This example asks at which share of Pt replaced by Pd the band gap of PtS (P4_2/mmc) equals 0.08 eV, to within 0.03 eV. We answer it by calculations in VASP with r2SCAN+rVV10. Calculations are available only at the following settings: 0, 25, 50 and 100 %.

A first run at 100 % yields 0.00 eV. Since the first run already sat at one end of the range of settings and its value was too low, the remaining candidates all lie on one side of it. Of these, 25 % comes next, and it gives 0.37 eV. The target lies between the results at 25 % and 100 %, so the next run is at 50 %, between the two. It gives 0.17 eV. The search ends without a matching setting. Between 50 % and 100 %, which lie next to each other, the result passes through 0.08 eV, but neither of them comes within the tolerance. Of the two, 100 % is closer, with 0.00 eV. Interpolating linearly, the target would be reached at about 76 %.